Objective: the biaxial strain in the (001) plane at which Ta2Nb2Mo2C3 (C2/m) has a strain normal to the plane of -1.1 %, to within 0.2 %. Method: MACE-MPA-0 as implemented in MACE. Calculations are available only at the following settings: -3, -1.5, +1.5 and +3 %.

Starting at -1.5 %, the calculation returns 1.3 %. The result so far is too high. Given that a crystal that is stretched in a plane usually gets thinner across it, +3 % is chosen next and yields -2.1 %. From a straight line through the last two runs, the target lies at about +1.7 %. The run at +1.5 %, the closest available setting, gives -1.1 %. This lies within the tolerance, and the search ends.